Calculations with PBEsol (FLEUR) were run on one candidate after the other to find which of 13 crystals of three elements has an effective hole mass of 0.927 mₑ, with a tolerance of 0.070 mₑ. Structural relaxation had been carried out separately with PBE, prior to the calculations reported here. Each candidate's band gap has been obtained in earlier calculations. The values are summarised in the following table.

```
candidate	structure	band gap (eV)
La2Se2S	P-6m2	1.22
YTlO3	R32	0.99
Sc3GaN4	R-3m	0.47
LiCuCl2	P4/mmm	0.36
PbClF	P6_3/mmc	3.42
Ca2PbBr6	P-3m1	3.00
Ca3In2N4	C2/c	0.79
NaInTe2	I4/mcm	0.58
HgHF	half-Heusler	0.62
Li4Br3Cl	Pm-3m	5.01
KInTe2	I4/mcm	0.96
Ca2PbF6	P-3m1	4.71
KNaCl2	P-3m1	4.76
```

In earlier results for crystals of three elements, a larger band gap usually came with a larger effective hole mass. Candidates were selected with this in mind. First in line is La2Se2S, yielding 0.432 mₑ. Since the value falls short, a candidate with a larger band gap comes next. That is Ca2PbBr6 (3.00 eV), which gives 0.917 mₑ. Because this result lies within the tolerance, this crystal is the one sought, identified after two runs.